## Tuning the mean nearest-neighbour distance of MgAl2Se2S2 (R-3m) by biaxial strain in the (0001) plane

The question is which biaxial strain in the (0001) plane gives MgAl2Se2S2 (R-3m) a mean nearest-neighbour distance of 2.282 Å, allowing 0.001 Å. It is settled by LDA calculations in CP2K. Calculations are available only at the following settings: -2.4, -1.6, -0.8 and 0 %.

The first run, at 0 %, gives 2.292 Å. Given that stretching a crystal usually moves its atoms apart, and that the present result is too high, the search continues with −0.8 %. The value there is 2.287 Å. The last two runs, joined by a straight line, point to roughly −1.60 %. −1.6 % is the closest setting available and yields 2.282 Å. Here the result is close enough to 2.282 Å to fall within the tolerance, which ends the search.

In the table that follows, each run is given in the order it was carried out.

```
strain (%)  mean nearest-neighbour distance (Å)
0                                         2.292
−0.8                                      2.287
−1.6                                      2.282
```